Using PBE in VASP 6.6.1, we will search for the biaxial strain in the (100) plane at which the strain normal to the plane of ZnNi2PdSb4 (P2/m) comes to 1.410 %, allowing a deviation of 0.300 %. In this tutorial, the only settings we can run are -3, -1.5, +1.5 and +3 %.

As a first run, we take -3 %. This gives 3.090 %.

So far the value is too high. Since a crystal that is stretched in a plane usually gets thinner across it, the next setting should lie on the side this points to, so we try -1.5 %. It gives 1.391 %.

This result is close enough to the target of 1.410 %, and the search stops here after two runs.